The task is to pick out, from 11 crystals that contain arsenic, one with a density of 5.0 g/cm³ within 0.2 g/cm³. The candidates are calculated singly with PBE in GPAW 26.7.0.

Below is the mean atomic mass for every candidate, known before the search starts.

```
candidate  structure  mean atomic mass (u)
Li6AsP         P-6m2                  18.4
CaMgAsBr        Pmm2                  54.8
InTlAsI         Fmmm                 130.3
ZnSnAs2        I-42d                  83.5
Al2InAs2P       Imm2                  58.3
RbHg4As3      P4/mmm                 139.1
Na3AsSe4     P-42_1c                  57.5
CsAsH2O4        P2_1                  34.2
CaV2As2        P-3m1                  58.4
Sc2AlAs3       P-6m2                  56.9
PdPtSbAs        P3m1                 124.5
```

Earlier results for crystals that contain arsenic show that those with a higher mean atomic mass mostly have a higher density. We use this to guide the choice.

The search opens with PdPtSbAs. Its density is 10.5 g/cm³. The value is too high, so we went for CsAsH2O4, which has a lower mean atomic mass of 34.2 u. It gives 3.3 g/cm³. Drawing a straight line through the two latest results, the target should sit at a mean atomic mass of roughly 55.5 u. Among those left, CaMgAsBr is nearest at 54.8 u. Its result is 2.7 g/cm³. For CaMgAsBr the result moved away from the target, which shows that the mean atomic mass alone does not settle it. The search continues. Since we fell short, the next candidate is CaV2As2, whose mean atomic mass is higher at 58.4 u. It comes out at 4.9 g/cm³. With 4.9 g/cm³, CaV2As2 meets the target, and the search ends after four runs.